Here the aim is to adjust the shear strain between [001] and [010] until the minimum direct gap of Al2Ga2SbAs3 (Fmm2) comes within 0.01 eV of 0.54 eV. Each run is a calculation with WC in SIESTA 5.4.2. These calculations start from crystal structures that had been relaxed with PBEsol. In the present case, a calculation can be run at 0, +1.8, +3.6 and +5.4 % only.

Our starting point is 0 %, which gives 0.75 eV. Since the first run sat at the edge of the available settings and its value was too high, the remaining settings all lie on one side. Of these, +3.6 % is tried next and gives 0.64 eV. If we draw a straight line through the last two runs, it meets the target at roughly +6.9 %. We therefore take the nearest available setting, +5.4 %, and obtain 0.54 eV. With this result the target is met within the tolerance. In total the search required three runs.